## Tuning the mean nearest-neighbour distance of CdHgAsBr (R3m) by strain along [0001] under uniaxial stress

The aim was to find the strain along [0001] under uniaxial stress at which the mean nearest-neighbour distance of CdHgAsBr (R3m) reached 2.644 Å, within 0.001 Å. This was done with PET-OMat-S+D3(BJ) calculations in UPET 0.3.1. The calculations were restricted to the settings -3.6, -2.4, -1.2 and 0 %, and no other values were accessible.

The first value obtained, at 0 %, was 2.650 Å.

The value so far was too high. Since stretching a crystal usually moves its atoms apart, the next run used -1.2 %, which gave 2.645 Å.

The result lay within the tolerance of the target, so the search for 2.644 Å was complete after two runs.